Effective electron mass as a selection criterion for crystals that contain gallium

Which of 12 crystals that contain gallium has an effective electron mass of 0.17 mₑ, within 0.02 mₑ? The effective electron mass is calculated with r2SCAN in GPAW, one candidate at a time. The crystal structures were relaxed beforehand with PBEsol.

The minimum direct gap of each candidate is known from earlier calculations and is listed below.

```json
[
  {"candidate": "Ga2HgTe4", "structure": "I-4", "minimum direct gap (eV)": 1.2},
  {"candidate": "Ga2B3P5", "structure": "Imm2", "minimum direct gap (eV)": 0.9},
  {"candidate": "Al3GaSb4", "structure": "I-42m", "minimum direct gap (eV)": 1.4},
  {"candidate": "ScGaN2", "structure": "P3m1", "minimum direct gap (eV)": 2.8},
  {"candidate": "GaCuO2", "structure": "P6_3/mmc", "minimum direct gap (eV)": 2.2},
  {"candidate": "AlGa2InAs4", "structure": "Pm", "minimum direct gap (eV)": 1.0},
  {"candidate": "GaBO3", "structure": "R-3c", "minimum direct gap (eV)": 4.9},
  {"candidate": "AlGa2N3", "structure": "R3", "minimum direct gap (eV)": 3.2},
  {"candidate": "Ga2InAsP2", "structure": "P3m1", "minimum direct gap (eV)": 1.2},
  {"candidate": "AlGa2N3", "structure": "I-4m2", "minimum direct gap (eV)": 3.1},
  {"candidate": "AlGaInP3", "structure": "P3m1", "minimum direct gap (eV)": 1.6},
  {"candidate": "GaAgSe2", "structure": "I-42d", "minimum direct gap (eV)": 0.8}
]
```

Earlier results for crystals that contain gallium show that those with a larger minimum direct gap mostly have a larger effective electron mass. This guides the choice of candidates.

1. The calculation for ScGaN2, the first candidate, gives an effective electron mass of 0.23 mₑ.
2. This is too high, so a crystal with a smaller minimum direct gap is taken next: GaCuO2, with 2.2 eV. It gives 0.48 mₑ.
3. With GaCuO2, the value went in the wrong direction. The minimum direct gap evidently does not decide the result on its own, and the search goes on. A candidate with a smaller minimum direct gap should bring the value down. The next one is GaAgSe2, whose minimum direct gap is 0.8 eV, and it gives 0.09 mₑ.
4. This is too low, so a crystal with a larger minimum direct gap is taken next: Al3GaSb4, with 1.4 eV. It gives 0.16 mₑ.

The search ends here after four runs: this crystal meets the target.